Here the task is to find the pressure that brings the density of Ru (hcp) to 13.34 g/cm³, with a tolerance of 0.05 g/cm³. The runs are done with LDA in the unnamed plane-wave code. Keep in mind that the only settings I am able to compute are -2, -1, 0, 0.9, 2.1, 4.5, 9, 15, 22.5 and 30 GPa.

To start, I take -1 GPa and get 12.79 g/cm³. The value so far is too low. Since pressure raises the density, I move to 0 GPa, which gives 12.82 g/cm³. A linear estimate based on the last two runs points to about 17.33 GPa. At 15 GPa, the nearest available setting, the result is 13.31 g/cm³. That meets the target 13.34 g/cm³ within the tolerance, and I stop.